There are 11 films with (010) faces to choose from. We look for one with an ionisation energy of 5.3 eV, within 0.1 eV. The ionisation energy is calculated with PBE in VASP, one candidate at a time. The mean nearest-neighbour distance of each candidate was calculated earlier. The next table gives these values.

| candidate | crystal structure | film | mean nearest-neighbour distance (Å) |
|---|---|---|---|
| Ga4SbAs2P(010) | Cm | 6.2 Å | 2.45 |
| Ga6As5P(010) | Cm | 6.1 Å | 2.44 |
| TiGeO4(010) | Cmmm | 9.8 Å | 1.90 |
| ZrHfO4(010) | Pc | 15.2 Å | 2.07 |
| BaSeS(010) | Cc | 9.8 Å | 2.55 |
| CaV2O6(010) | C2/m | 5.5 Å | 1.76 |
| TiVO4(010) | Cmmm | 6.6 Å | 1.85 |
| Pb3TeSe2(010) | C2/m | 20.2 Å | 3.03 |
| CuAgS2(010) | P2_1/c | 7.0 Å | 2.28 |
| CaF2(010) | – | 8 Å, F at the surface | 2.24 |
| Ga4As3P(010) | Cm | 8.0 Å | 2.42 |

Among films with (010) faces, a larger mean nearest-neighbour distance mostly goes with a lower ionisation energy. This is known from earlier results. It guides the choice of candidates.

CaV2O6(010) is calculated first. Its ionisation energy is 7.5 eV. This is too high. So we pick a crystal with a larger mean nearest-neighbour distance: Ga4As3P(010), with 2.42 Å. It gives 5.1 eV. The result is below the target. The next candidate should have a smaller mean nearest-neighbour distance. We take CuAgS2(010), whose mean nearest-neighbour distance is 2.28 Å. It gives 5.3 eV. This crystal meets the tolerance. The search ends after three runs.